Using UPET with PET-OMat-S, I determine which of 15 crystals that contain germanium has a mean nearest-neighbour distance of 3.179 Å, to within 0.040 Å, by calculating one candidate after another.

The table lists the known mean atomic mass of each candidate.

<table>
<tr><th>candidate</th><th>mean atomic mass (u)</th></tr>
<tr><td>MgGePb2N4 (Aem2)</td><td>70.92</td></tr>
<tr><td>Ti3WSi3Ge (Pm)</td><td>60.54</td></tr>
<tr><td>Si4GeSn2C (Pm)</td><td>54.30</td></tr>
<tr><td>Si5GeC2 (R3m)</td><td>29.63</td></tr>
<tr><td>ZrSi5Ge3C3 (Pm)</td><td>40.46</td></tr>
<tr><td>SiGe2 (C2/m)</td><td>57.78</td></tr>
<tr><td>MoGeSnC (Pmm2)</td><td>74.83</td></tr>
<tr><td>NbMo3Si3Ge (Pm)</td><td>67.21</td></tr>
<tr><td>GeTe (P4/nmm)</td><td>100.11</td></tr>
<tr><td>Hf3TaSiGe (Ama2)</td><td>136.19</td></tr>
<tr><td>Ni2Ru2SiGe (P4mm)</td><td>70.04</td></tr>
<tr><td>SrHfZn6Ge3 (P-6)</td><td>79.66</td></tr>
<tr><td>CsGeI2Br (Pmmm)</td><td>107.85</td></tr>
<tr><td>Ba2ZrGeO6 (Fm-3m)</td><td>53.45</td></tr>
<tr><td>Si9Ge (R3m)</td><td>32.54</td></tr>
</table>

Earlier results for crystals that contain germanium show that those with a higher mean atomic mass mostly have a larger mean nearest-neighbour distance. I use this to guide the choice of the next candidate.

1. I begin with Ti3WSi3Ge and obtain a mean nearest-neighbour distance of 2.624 Å.
2. Too low. The next candidate has a higher mean atomic mass: CsGeI2Br (107.85 u). The result is 3.157 Å.

At 3.157 Å, CsGeI2Br meets the target of 3.179 Å. I needed two runs.